### Selecting among crystals that contain chromium by elastic constant C11

Among 10 crystals that contain chromium, one with an elastic constant C11 of 80 GPa, within 10 GPa, is wanted. Calculations with MACE-MPA-0 in MACE 0.3.16 treat one candidate at a time.

The table below lists the volume per atom of each candidate, as known from earlier calculations.

| candidate | volume per atom (Å³) |
|---|---|
| HfCrN2 (P-3m1) | 10.7 |
| CrMoN2 (P3m1) | 9.3 |
| ZrCrN2 (P-3m1) | 10.8 |
| Cr2AlCo (F-43m) | 11.9 |
| Ca2Cr2O5 (P4/mmm) | 12.4 |
| Cr6SiAs (Pm-3) | 11.5 |
| RbK2Cr2AgO8 (P-3m1) | 17.6 |
| K2NaCrF6 (Fm-3m) | 15.3 |
| NbCr3N4 (P4/mmm) | 9.5 |
| Cr2AlWN4 (P3m1) | 8.9 |

Among crystals that contain chromium, a larger volume per atom has in earlier results mostly gone together with a lower elastic constant C11. The search draws on this tendency.

The first candidate is Cr2AlWN4. Its elastic constant C11 comes out as 452 GPa. Too high a result points to a crystal with a larger volume per atom. The choice is K2NaCrF6, with 15.3 Å³. It yields 81 GPa. This lies within the tolerance. This crystal is the one that was sought.